Finding a given volume per atom among crystals that contain indium

The task is to find, among 10 crystals that contain indium, one with a volume per atom of 23.2 Å³, within 0.6 Å³. Candidates are calculated one by one with PBE in VASP. The mean atomic mass is known for every candidate. It is given below:

| candidate | mean atomic mass (u) |
|---|---|
| Sc3AlInN5 (C2/m) | 34.67 |
| In2SbN (P-4m2) | 91.35 |
| Hf3InN4 (Pm-3m) | 88.29 |
| InFeH2O4 (Pm) | 29.58 |
| InAu (P4/mmm) | 155.89 |
| In4BP5 (Cm) | 62.50 |
| AlGa2InO6 (Cm) | 37.72 |
| In4Sb3As (Cm) | 112.44 |
| AlIn5P6 (Pm) | 65.58 |
| Tm7InNi4Ge12 (P4/m) | 100.15 |

The choice is guided by earlier results. For crystals that contain indium, a higher mean atomic mass mostly means a larger volume per atom.

First comes AlIn5P6. The calculated volume per atom is 25.4 Å³. This is too high. The next candidate should have a lower mean atomic mass. In4BP5, at 62.50 u, gives 22.9 Å³. This crystal is the one we were looking for. The search ends after two runs.